Finding the share of As replaced by P that sets the Young's modulus of Ga7Sb3As4 (R3)

We look for the share of As replaced by P at which Ga7Sb3As4 (R3) has a Young's modulus of 90.8 GPa, within 0.4 GPa. The runs use PET-OMAD-S in UPET 0.3.1. Calculations exist for 0, 25, 50, 75 and 100 % and for no other settings.

We start at 25 %. The result is 86.8 GPa. Below target. With only one run the direction is unclear, so we test 50 %, which gives 88.3 GPa. A straight line through the last two points gives about 92 %. The nearest available setting is 100 %. It yields 93.5 GPa. The linear estimate is about 74 %. We use 75 %, the nearest setting, and obtain 90.7 GPa. That matches 90.8 GPa within the tolerance, and the search is done.